### Search for a wanted minimum direct gap among films with (100) faces

Among 17 films with (100) faces, the task is to find one with a minimum direct gap of 1.54 eV, within 0.20 eV. The minimum direct gap is calculated with PBEsol in VASP, one candidate at a time. For each candidate, the mean nearest-neighbour distance has been calculated before. These values are collected in the table below.

| candidate | crystal structure | film | mean nearest-neighbour distance (Å) |
|---|---|---|---|
| ZnNiAs2Te2(100) | Pmn2_1 | 4.3 Å | 2.38 |
| Bi2SO2(100) | I4/mmm | 3.8 Å | 2.25 |
| Hf2SeO3(100) | – | 10 Å, Se at the surface | 2.11 |
| GaNO4(100) | I-4 | 4.5 Å | 1.42 |
| SrHf2PbO6(100) | I-42m | 8.6 Å | 2.11 |
| Ag3PS4(100) | Pmn2_1 | 11.3 Å | 2.20 |
| ScInO3(100) | C2/m | 11.5 Å | 2.05 |
| CaTiO3(100) | Pnma | 8.2 Å | 1.96 |
| K2Zn6O7(100) | P4_2/mnm | 10.8 Å | 2.01 |
| Ga2AsP(100) | P-4m2 | 9.8 Å | 2.37 |
| Al2InSb3(100) | Imm2 | 4.4 Å | 2.66 |
| GaIn4As5(100) | I-4 | 9.5 Å | 2.61 |
| AlPO4(100) | I-4 | 5.1 Å | 1.58 |
| SrCaTi2O6(100) | I-42m | 8.1 Å | 1.98 |
| NaBF4(100) | Cmcm | 10.2 Å | 1.56 |
| Si2GeC(100) | Pmn2_1 | 8.5 Å | 1.99 |
| ZrO2(100) | P4_2/nmc | 5.4 Å | 2.07 |

The selection is guided by a trend seen in earlier results for films with (100) faces: a larger mean nearest-neighbour distance mostly comes with a smaller minimum direct gap. First, Ga2AsP(100) is calculated, giving 1.30 eV. This is too low, so the next candidate has a smaller mean nearest-neighbour distance: Ag3PS4(100), whose mean nearest-neighbour distance is 2.20 Å. It gives 1.76 eV. From the last two results, a straight line reaches the target at a mean nearest-neighbour distance of roughly 2.28 Å. The remaining candidate closest to this is Bi2SO2(100), at 2.25 Å, and it gives 1.68 eV. With this result, the search for a crystal near 1.54 eV is complete.